Which biaxial strain in the (001) plane gives BaAg2SnS4 (I222) a minimum direct gap of 0.89 eV, within 0.01 eV? We answer this with LDA calculations in GPAW 26.7.0. All structures here are relaxed beforehand with r2SCAN. Runs are available at -0.5, 0, +0.5 and +1 % and at no other setting, so the answer must be one of these.

At -0.5 %, our first run yields 0.83 eV. Our first choice is the setting at one end of the range, and the result is too low. Only one side is left to search. We continue with 0 %, which gives 0.86 eV. A straight line through the last two runs reaches the target at about +0.50 %. The nearest available setting is +0.5 %, which gives 0.89 eV. With this value inside the tolerance, the search is complete after three runs.